At which biaxial strain in the (0001) plane does the minimum direct gap of Cu3BiS3 (R-3) reach 0.556 eV, within 0.020 eV? I answer this with WC calculations in FLEUR MaX-R8.1. The geometries come from a prior relaxation carried out with PBEsol. Calculations can be run at -1.6, -0.8, 0, +0.8 and +1.6 %, but not at values in between or beyond these.

I start at 0 %, which gives 0.649 eV. The value is above the target. With a single run I cannot tell which direction lowers it, so I try -0.8 % next and get 0.742 eV. The straight line through the last two results crosses the target at about +0.80 %. At the nearest setting, +0.8 %, I get 0.560 eV. The value is within the tolerance, which completes the search in three runs.